We seek, among 12 crystals that contain ruthenium, a crystal whose degree of spin polarisation near the Fermi level equals 58.16 % to within 3.00 %, calculating the degree of spin polarisation near the Fermi level of each candidate in turn with VASP 6.6.1 using r2SCAN. Structural relaxation preceded the calculations and was performed with PBEsol. The following table records the mean atomic mass, already known for every candidate.

\begin{tabular}{lrr}
\hline
candidate & structure & mean atomic mass (u) \\
\hline
Fe6Ru & C2/m & 62 \\
Ba2RuSnO6 & Fm-3m & 59 \\
BaSrRu2O6 & Fm-3m & 52 \\
ZrRuN2 & P4/mmm & 55 \\
Sr2ZrRuO6 & I4/m & 46 \\
LaFe2RuO6 & R3 & 45 \\
BaCaRu2O6 & P4/mmm & 48 \\
LaRu2BiO6 & R32 & 65 \\
Ag3Ru & Cmmm & 106 \\
Sr2RuSnO6 & P4/mmm & 49 \\
GaRu3 & Fm-3m & 93 \\
Co2NiRu & P4/mmm & 69 \\
\hline
\end{tabular}

Earlier results for crystals that contain ruthenium point to a common trend: where the mean atomic mass is higher, the degree of spin polarisation near the Fermi level is mostly lower. This relation guided the choice of candidates. The search starts with BaCaRu2O6, for which the calculation gives 66.88 %. Too high a result leads next to BaSrRu2O6, whose mean atomic mass of 52 u is higher, and the calculation gives 57.62 %. As this result meets the target within the tolerance, this crystal is the one being looked for, and the search was complete after two runs.